# Finding the biaxial strain in the (001) plane that gives Cs2PdI6 (I4/mmm) a wanted minimum direct gap

At which biaxial strain in the (001) plane does the minimum direct gap of Cs2PdI6 (I4/mmm) reach 0.69 eV, within 0.01 eV? This is answered with r2SCAN calculations in GPAW. Before these calculations, the structures had been relaxed with PBEsol. The calculations are limited to -1, -0.5, 0, +0.5 and +1 %, and no other settings are possible.

At -1 % the result is 0.65 eV. First run: extreme setting, value too low. Only the settings on one side remain, so -0.5 % comes next. Result: 0.69 eV. With this, the target 0.69 eV is met within the tolerance. The search is complete.